To identify a crystal with a band gap of 2.7 eV (tolerance 0.1 eV) among 8 crystals of space group Cmc2_1 that contain nitrogen, HSE06 calculations were run in VASP for one candidate at a time. The geometries used here were taken from earlier relaxations with r2SCAN. For all candidates, the mean atomic mass had been determined previously. The values are listed below.

| candidate | mean atomic mass (u) |
|---|---|
| B3P2N | 18.1 |
| Al3As2N | 40.8 |
| Al2InN3 | 35.1 |
| Mg2AsN3 | 27.6 |
| Ga3As2N | 62.2 |
| In3AsN2 | 74.6 |
| VZn2N3 | 37.3 |
| Al2GaN3 | 27.6 |

Earlier results for crystals of space group Cmc2_1 that contain nitrogen had shown a tendency for those with a higher mean atomic mass to have a smaller band gap, and the search made use of this. The first candidate was Mg2AsN3, for which the band gap came out as 4.1 eV. As the last result was too high, the search moved to a higher mean atomic mass and took Al3As2N (40.8 u), giving 2.3 eV. The straight line through the previous two results reached the target at a mean atomic mass of about 37.9 u. Among those left, VZn2N3 was nearest, at 37.3 u, and its result was 2.3 eV. The next candidate, Al2InN3, was chosen for its lower mean atomic mass of 35.1 u, because the previous value was too low. It gave 3.0 eV. The search ended without a match. From the results obtained and the rule that guided the search, the mean atomic mass of the wanted crystal was expected to lie between 35.1 u and 37.3 u, but none of the untried candidates fell in that range. The closest result was that of Al2InN3, at 3.0 eV.